**Matching a target lattice parameter a in Mo (bcc) through the share of Mo replaced by W**

Which share of Mo replaced by W brings the lattice parameter a of Mo (bcc) to 3.1898 Å, give or take 0.0010 Å? The calculations below, done with SevenNet-0 in SevenNet, settle it. Runs were only possible at 0, 25, 50, 75 and 100 %, so the answer is limited to those points.

I began at 25 % and got 3.1763 Å. Since the value is too low and a single point gives no direction, I tried 75 % next, which gives 3.1847 Å. Right direction, not far enough. Going further to 100 % gives 3.1901 Å. Close enough: the result is within tolerance, and three runs were needed in total.

Here are all the runs described above, in the order I made them:

```
share replaced (%)   a (Å)
25                  3.1763
75                  3.1847
100                 3.1901
```